Among 14 crystals that contain tungsten, one with a mean nearest-neighbour distance of 2.5648 Å (tolerance 0.0300 Å) is sought. Candidates are calculated one after the other with optB88-vdW in SIESTA. The mean atomic mass of each candidate is already known and is listed in the following table.

| candidate | structure | mean atomic mass (u) |
|---|---|---|
| Nb2W2Te7Se | Pm | 127.1 |
| WMoSe4 | P-6m2 | 99.3 |
| WS2 | R3m | 82.7 |
| Ta2NbW3C5 | P1 | 96.9 |
| Na2WO4 | spinel | 42.0 |
| Ba2MgWO6 | Fm-3m | 57.9 |
| TaWTe4 | P-6m2 | 145.9 |
| VW | CsCl type | 117.4 |
| V2W2Te7Se | Pm | 120.1 |
| WMoS4 | P-6m2 | 68.0 |
| Na4WMoO8 | F-43m | 35.7 |
| WMoTe4 | P-6m2 | 131.7 |
| WSi | Cmmm | 106.0 |
| WMoO4 | P-6m2 | 57.3 |

Among crystals that contain tungsten, a higher mean atomic mass has mostly gone together with a larger mean nearest-neighbour distance in earlier results. The search uses this as a guide. A first calculation, for WMoO4, yields 2.0518 Å. Since the value is too low, the next candidate is VW, with a higher mean atomic mass of 117.4 u. Its result is 2.6712 Å. A straight line through the last two results places the target at a mean atomic mass of about 107.1 u. The closest remaining candidate is WSi (106.0 u), which gives 2.5654 Å. This is the crystal that was looked for, so the search ends here.